Target: volume per atom of Al3Ag (Cmmm) equal to 16.913 Å³ (tolerance 0.020 Å³). Varied: strain along [010] under uniaxial stress. Method: PBE, VASP 6.6.1. Runs exist for -0.8, 0, +0.8 and +1.6 % only. Other settings are not covered.

The search starts at 0 %, which gives 16.811 Å³. +1.6 % is chosen next. The value so far is too low, and stretching a crystal usually gives it more volume. The run with +1.6 % gives 16.966 Å³.

A linear estimate based on the last two runs gives +1.05 %. The closest available setting is +0.8 %. It yields 16.881 Å³. Result: no setting within the tolerance. Neighbouring settings +0.8 % and +1.6 % give values on either side of 16.913 Å³. The nearer one is +0.8 %, at 16.881 Å³. Interpolating linearly, 16.913 Å³ would be reached at about +1.10 %.